**Finding a crystal with a set minimum direct gap among crystals of three elements**

Aim: among 9 crystals of three elements, find one with a minimum direct gap of 3.136 eV (tolerance 0.200 eV). Each candidate is calculated in turn with PBEsol, using CP2K. Previously calculated formation energy per candidate:

| candidate | structure | formation energy (eV/atom) |
|---|---|---|
| LuTlSe2 | R-3m | −1.31 |
| MgHfO3 | R3c | −3.29 |
| HfSi2O6 | C222 | −3.05 |
| Mg3Ge2O7 | Cmc2_1 | −2.22 |
| B2BiAs | P-4m2 | 0.53 |
| ScGaN2 | P-6m2 | −1.08 |
| ZrHfO4 | Pc | −3.62 |
| ZrSi2N4 | P2_1/m | −1.25 |
| LaYO3 | P3m1 | −3.48 |

Guide for the search: among crystals of three elements, the formation energy and the minimum direct gap have mostly moved in opposite directions in earlier results, a higher formation energy going with a smaller minimum direct gap. Began with ZrHfO4 and got 4.178 eV. Result above target. Next candidate HfSi2O6, whose formation energy of −3.05 eV/atom is higher. It gives 5.161 eV. The result for HfSi2O6 moved away from the target, against the rule of thumb, so formation energy is not all that counts. Carrying on. Since the last result is too high, tried LuTlSe2 (a higher formation energy, −1.31 eV/atom) and got 1.603 eV. The last two results, joined by a straight line, meet the target at a formation energy of about −2.06 eV/atom. Of the remaining crystals, Mg3Ge2O7 (−2.22 eV/atom) is closest. It gives 3.236 eV. Match found: this is the crystal that was looked for. Search closed.